Reaching a target volume per atom in LaMnSbO (P4/nmm) by adjusting the pressure

The target is a volume per atom of 22.09 Å³ for LaMnSbO (P4/nmm), with a tolerance of 0.10 Å³. Runs with PET-OMat-S in UPET are made at different values of the pressure until it is met. The accessible settings are limited to 0, 2, 4 and 6 GPa.

A first run at 6 GPa gives 20.75 Å³. Because pressure lowers the volume per atom, the search can respond to a value that is too low in a definite way. It continues with 2 GPa. That run gives 22.15 Å³. This meets the target of 22.09 Å³ within the tolerance. Two runs were needed in total.